Calculations with PBEsol in VASP 6.6.1 were used to determine at which strain along [010] under uniaxial stress the transverse strain of ZnHgS2 (Cm) came to 0.5 %, within 0.1 %. Runs could be performed only at -3, -1.5, +1.5 and +3 %.

The search began at +1.5 %, which gave -0.5 %. At this stage the result was too low. It is known that a crystal that is stretched in one direction usually shrinks across it, so the search moved to -1.5 %. There the value was 0.5 %. This was within the tolerance, and the search ended there.